The question is this. Which of 10 films with (11-20) faces that contain fluorine has an electron affinity of 9.0 eV, within 0.1 eV? The electron affinity is calculated for one candidate at a time, with PBE in Quantum ESPRESSO 7.5.

Earlier calculations give the mean nearest-neighbour distance for every candidate. The following table lists them.

```
candidate        crystal structure    film  mean nearest-neighbour distance (Å)
BePdF6(11-20)                  R-3  12.0 Å                               1.7443
KYF4(11-20)                   R-3m  10.1 Å                               2.2804
Ca2ClF3(11-20)                 R3m   3.9 Å                               2.2758
Y2ClF(11-20)                   R3m   5.5 Å                               2.4327
SrPbF4(11-20)                 R-3m   6.3 Å                               2.4709
Li2HfF6(11-20)               P-31m   7.5 Å                               1.8978
CaHfO2F2(11-20)                R3m   7.4 Å                               2.0912
Ca2NF(11-20)                  R-3m   7.1 Å                               2.2930
Sr2NF(11-20)                  R-3m   3.8 Å                               2.3509
RbKGeF6(11-20)                P3m1   5.9 Å                               2.0140
```

Earlier results suggest a rule that holds for films with (11-20) faces that contain fluorine. Where the mean nearest-neighbour distance is larger, the electron affinity is mostly smaller. We follow this rule in choosing candidates. The starting candidate is Ca2NF(11-20). The value obtained is 2.0 eV. The value is too low. A smaller mean nearest-neighbour distance is called for, so BePdF6(11-20) comes next (1.7443 Å). The result is 9.1 eV. The result matches the target of 9.0 eV. This crystal is the one sought.